Sought is the biaxial strain in the (001) plane at which K2PtBr4 (P4/mmm) has a volume per atom of 33.951 Å³, within 0.090 Å³. Calculations with LAK in VASP 6.6.1 are used. Results can be obtained at -2, -1, 0, +1 and +2 % and at no intermediate or additional settings.

The first run, at -2 %, gives 32.692 Å³.

It is known that stretching a crystal usually gives it more volume. With the current value too low, 0 % was therefore chosen next, and 33.566 Å³ was obtained.

From a straight line through the last two results, the target is expected at about +0.9 %. The run at +1 %, the nearest possible, gives 34.008 Å³.

This result lies within the tolerance of the target value, so no further runs were made.